### Setting the mean nearest-neighbour distance of TiS2 (CdI2 type) through the choice of biaxial strain in the (0001) plane

We seek the biaxial strain in the (0001) plane at which the mean nearest-neighbour distance of TiS2 (CdI2 type) reaches 2.419 Å within 0.002 Å, using calculations with PBE+D3(BJ) in VASP 6.6.1. The accessible settings are limited to -3, -1.5, 0, +1.5 and +3 %.

We start at 0 %, which gives 2.408 Å. As stretching a crystal usually moves its atoms apart and the result so far is too low, the search moves to +1.5 %, giving 2.420 Å. This is within tolerance of the target, and the search ends. By interpolation, the value would be exactly 2.419 Å at about +1.38 %.